Among 14 crystals that contain tantalum, a crystal with a density of states near the Fermi level of 1.292 states/eV per atom, within 0.020 states/eV per atom, is sought. The candidates are calculated individually with PBEsol in VASP.

The table below lists the mean nearest-neighbour distance of each candidate, taken from previous calculations.

```
candidate           mean nearest-neighbour distance (Å)
TaMo5 (P4/mmm)                                    2.721
TaInS2 (P6_3/mmc)                                 2.543
Ta2NbC3 (P-6)                                     2.156
Ta2Nb (CdI2 type)                                 2.822
HfTa2W2C5 (Imm2)                                  2.198
BaSrTa2O6 (P4/mmm)                                2.184
TiTaW2Mo4 (P4/mmm)                                2.725
Ta4NbC5 (C2/m)                                    2.212
SrTaNiAs2 (I-4m2)                                 2.652
Ta2CrWP4 (P3m1)                                   2.425
Ta2VWP4 (P3m1)                                    2.445
Zr2TaP3 (I4/mmm)                                  2.554
Ta2FeRu (P4/mmm)                                  2.654
ZrTaN2 (P4/mmm)                                   2.230
```

For crystals that contain tantalum, previous results indicate that the density of states near the Fermi level is mostly higher where the mean nearest-neighbour distance is larger. The choice of candidates is guided accordingly. The search starts with Ta2FeRu, and the result is 0.676 states/eV per atom. Being too low, the last result points to a larger mean nearest-neighbour distance. Ta2Nb, with 2.822 Å, is calculated next and gives 1.296 states/eV per atom. This is the crystal that was sought, and the search ends here.